Search over biaxial strain in the (0001) plane for a prescribed mean nearest-neighbour distance of Bi2TeSe (P3m1)

Objective: find the biaxial strain in the (0001) plane at which the mean nearest-neighbour distance of Bi2TeSe (P3m1) reaches 3.0233 Å within 0.0010 Å. Each run is a PBE+D3(BJ) calculation in GPAW. Runs are available only at the following settings: -1, 0, +1 and +2 %.

Run 1, at 0 %: 3.0148 Å. The current result is too low. It is known that stretching a crystal usually moves its atoms apart. Accordingly, +2 % is chosen next. Result: 3.0319 Å. The last two results, joined by a straight line, put the target near +1.0 %. The run is made at +1 %, the closest available setting, and gives 3.0232 Å. This is within the tolerance, and the search ends.